# The pressure at which Ge2SeS (R-3m) reaches a given maximum zone-centre phonon frequency without LO shift

The question here is what pressure brings the maximum zone-centre phonon frequency without LO shift of Ge2SeS (R-3m) to 207.5 cm⁻¹, within 1.0 cm⁻¹. Runs with PBE in GPAW 26.7.0 are used to find it. Calculations exist at 0, 2, 4 and 6 GPa. Settings in between were not run.

The first run, at 0 GPa, gives 192.7 cm⁻¹. The search started at one end of the available settings. That first value is too low, so the remaining candidates all lie on one side, and 4 GPa comes next. Its result is 206.9 cm⁻¹. The result is within the tolerance, so the search stops here.